To establish the strain along the line at right angles to a shortest lattice vector under uniaxial stress that gives SnSeS (single layer) a band gap of 1.36 eV (tolerance 0.01 eV), a series of HSE06@PBE calculations was performed with GPAW. Structural relaxation had been performed separately, using PBE, before the properties were calculated. Runs are available at 0, +0.75, +1.5 and +2.25 % and at no other settings.

An initial calculation at 0 % returned 1.49 eV. An extreme setting was used for the first run, and its value exceeded the target. The remaining candidates therefore all lay to one side of it. Moving to +1.5 % gave 1.40 eV.

The last two results, joined by a straight line, point to about +2.17 %. A calculation at the nearest available setting, +2.25 %, gave 1.36 eV. The result is within the tolerance, and no further runs were needed. In total the search took three runs.